This entry determines the strain along [010] under uniaxial stress at which In4As2PN (Pm) attains a density of 5.715 g/cm³, within a tolerance of 0.006 g/cm³. The calculations use PET-OMAD-S and were run in UPET 0.3.1. The available settings are restricted to -2.4, -1.2, 0, +1.2 and +2.4 %, and no intermediate values can be computed.

The initial run is made at 0 %. It gives 5.687 g/cm³.

At this stage the result is too low. It is known that stretching a crystal usually lowers its density, and the search therefore moves to -1.2 %, where the value is 5.718 g/cm³.

It agrees with the target of 5.715 g/cm³ within the tolerance, which concludes the search.